## A step-by-step search among crystals that contain selenium for a target maximum zone-centre phonon frequency without LO shift

The target is a maximum zone-centre phonon frequency without LO shift of 293 cm⁻¹, with a tolerance of 10 cm⁻¹. There are 14 crystals that contain selenium to choose from. We calculate them one at a time, with PET-MAD-S 1.6 in UPET. Earlier calculations give the bulk modulus of each candidate. The table below lists these values.

```
candidate            bulk modulus (GPa)
Zn3Te2Se (Imm2)                   50.32
Cd10TeSe8S (Cm)                   47.35
CoPdSeO (R3m)                    142.07
Cd4TeSeS2 (P3m1)                  50.21
AlGaCuSe4 (I-4)                   41.28
CuPSe (Pnma)                      72.42
Cu2AgPSe4 (I-42m)                 60.74
Rb2CaHfSe4 (C2/m)                 39.86
Mg3Te2Se (I-4m2)                  39.01
MgBe4Se4S (Imm2)                  72.37
AlGaAg2Se4 (I-4)                  53.74
Zn3Be2Te4Se (Imm2)                52.73
Mg2Zn2HgSe5 (I-4m2)               52.17
Zn2TeSe (R-3m)                    68.07
```

Earlier results for crystals that contain selenium show a trend. Those with a higher bulk modulus mostly have a higher maximum zone-centre phonon frequency without LO shift. We use this to guide our choice. Our first choice is Cu2AgPSe4. For it we obtain 354 cm⁻¹. The value lies above the target. The next candidate should have a lower bulk modulus. Cd10TeSe8S has 47.35 GPa, and it gives 253 cm⁻¹. A linear estimate from the last two results places the target near a bulk modulus of 52.65 GPa. The closest remaining candidate is Zn3Be2Te4Se, at 52.73 GPa, giving 482 cm⁻¹. The result is above what we want. We turn to Cd4TeSeS2, which has a lower bulk modulus of 50.21 GPa. Its calculation gives 290 cm⁻¹. Here we have found the crystal we were looking for. No more candidates need checking.